Here we search for the biaxial strain in the (001) plane that brings the density of CoNi3Si2 (P2_1/m) to 7.203 g/cm³, to within 0.010 g/cm³. Each trial is a calculation with PET-OMat-S in UPET. Only 0, +1.2, +2.4 and +3.6 % are available as settings for the runs, and any answer must be chosen from among them.

A first run at 0 % gives us 7.408 g/cm³. Since the result so far is too high and since stretching a crystal usually lowers its density, the sensible next step is +2.4 %. Running it gives 7.210 g/cm³. The result lies within the tolerance, which means the search is finished. Reaching 7.203 g/cm³ took two runs.